Calculations with PBE in CP2K are used to identify the strain along [001] under uniaxial stress that brings the effective electron mass of LaScPbO4 (I4mm) to 0.454 mₑ, within 0.005 mₑ. Prior to these calculations, the structures were relaxed with PBEsol. Results can be obtained at -1.5, 0, +1.5 and +3 %, and at no other settings.

The search begins at 0 %, where the result is 0.485 mₑ. The value exceeds the target, but one run gives no indication of the direction to take. A second run at +1.5 % gives 0.452 mₑ. The value falls within the accepted tolerance, which brings the search to an end after two runs. Interpolating between the calculated points, the target of exactly 0.454 mₑ would be reached at approximately +1.41 %.